Target: a minimum direct gap of 1.643 eV (tolerance 0.100 eV) among 14 crystals of three elements. I run PBEsol+D3(BJ) in GPAW on one candidate after another. The geometries come from an earlier relaxation with r2SCAN. The mean atomic mass is already known for every candidate:

| candidate | structure | mean atomic mass (u) |
|---|---|---|
| MgBe2P2 | P-3m1 | 20.86 |
| Ga2SeS | Pmn2_1 | 62.62 |
| Zn2TeSe | P3m1 | 84.33 |
| K5LiS3 | P-62m | 33.18 |
| Ga4SbP3 | P-43m | 61.70 |
| LiInSe2 | Pna2_1 | 69.93 |
| Ga2AsP | R3m | 61.34 |
| KBrF4 | I4/mcm | 32.50 |
| ZnBeO2 | I-42d | 26.60 |
| SrZn2As2 | P-3m1 | 73.64 |
| AlBAs2 | I2_12_12_1 | 46.91 |
| Al5SbAs4 | Imm2 | 55.64 |
| NaZnP | P4/nmm | 39.78 |
| SiGeO4 | P2_1/c | 27.45 |

I go by a trend from earlier results for crystals of three elements: the ones with a higher mean atomic mass mostly have a smaller minimum direct gap.

1. I begin with Ga2AsP and get 0.985 eV.
2. Too low, so next a crystal with a lower mean atomic mass: AlBAs2, at 46.91 u. It gives 0.811 eV.
3. Against the rule of thumb, AlBAs2 takes me further from the target. The mean atomic mass alone does not decide it, and I go on. Since the value is too low, I pick K5LiS3, whose mean atomic mass is lower at 33.18 u. Result: 1.659 eV.

This is the crystal I was looking for, and the search ends after three runs.